We ask at which biaxial strain in the (001) plane the maximum zone-centre phonon frequency without LO shift of AlCuTe2 (I-42d) reaches 326.91 cm⁻¹, within 0.90 cm⁻¹, and answer with HSE06 calculations in the unnamed code. Runs are available at -2.4, -1.6, -0.8 and 0 % and at no other setting.

Our first run uses 0 % and returns 324.52 cm⁻¹. The opening run at the edge of the range returns a value below the target. That leaves settings on one side only, and -0.8 % comes next, with a result of 329.00 cm⁻¹. The search ends without a suitable setting. The target of 326.91 cm⁻¹ lies between the results for -0.8 % and 0 %, which are neighbours, but neither falls within the tolerance. The closest is -0.8 %, with 329.00 cm⁻¹, and a straight line between the two results reaches the target at about -0.43 %.